### Matching a wanted volume per atom within crystals of space group Fm-3m that contain hydrogen

Among 9 crystals of space group Fm-3m that contain hydrogen, we look for one with a volume per atom of 9.971 Å³, within 0.300 Å³. Each candidate is calculated in turn with PBEsol in VASP. The table below gives the known mean atomic mass of every candidate.

```
candidate  mean atomic mass (u)
CsB3H3                       24
AlBiH6                       30
Cs2TiInH6                    43
Na2LiAlH6                     9
Cs2MnH6                      36
Li2MgZnH6                    11
Mg2OsH6                      27
MgZnAg2H6                    31
Ca2RuH6                      21
```

Previous work on crystals of space group Fm-3m that contain hydrogen shows that their mean atomic masses and volumes per atom mostly increase together, which guides the selection.

We begin with CsB3H3. Its volume per atom comes out as 14.974 Å³. To lower the result, we choose Na2LiAlH6, whose mean atomic mass of 9 u is lower. The calculation gives 9.649 Å³. The last two results, joined by a straight line, reach the target at a mean atomic mass of about 10 u. Next comes Li2MgZnH6, the closest left at 11 u, which gives 9.644 Å³. Against the rule of thumb, Li2MgZnH6 lies further from the target. Other factors than the mean atomic mass play a part, and we go on. Since the value falls short of the target, Ca2RuH6 follows, with a higher mean atomic mass of 21 u. It yields 10.041 Å³. The search stops here, since this crystal meets the requirement. It took four runs.